Which of 11 crystals of three elements has a cohesive energy of 5.484 eV/atom, within 0.100 eV/atom? This was determined by calculating the cohesive energy of one candidate at a time in VASP with PBEsol. The crystal structures had been relaxed beforehand with r2SCAN+D3(BJ), a different method from the one used here.

The following table lists the mean atomic mass of the candidates, which is known beforehand.

| candidate | mean atomic mass (u) |
|---|---|
| SnSeS (P2/m) | 76.6 |
| Si2TeS3 (Cm) | 46.7 |
| CSO (R3m) | 20.0 |
| SeCO (R3m) | 35.7 |
| PTeI (P3m1) | 95.2 |
| BiTeI (P3m1) | 154.5 |
| SbTeI (P3m1) | 125.4 |
| SiSeS (P2/m) | 46.4 |
| TeCO (R3m) | 51.9 |
| AsTeI (P3m1) | 109.8 |
| SiTeS (Ima2) | 62.6 |

Previous results on crystals of three elements were used as a guide. For these, a higher mean atomic mass has mostly been accompanied by a lower cohesive energy.

1. A first calculation for BiTeI yields 2.781 eV/atom.
2. This is too low, so a crystal with a lower mean atomic mass is taken next: SiSeS, with a mean atomic mass of 46.4 u. It gives 4.268 eV/atom.
3. As the result is below the target, CSO was chosen next for its lower mean atomic mass (20.0 u). This gives 5.474 eV/atom.

This is therefore the crystal that was being looked for, with the target of 5.484 eV/atom met within tolerance.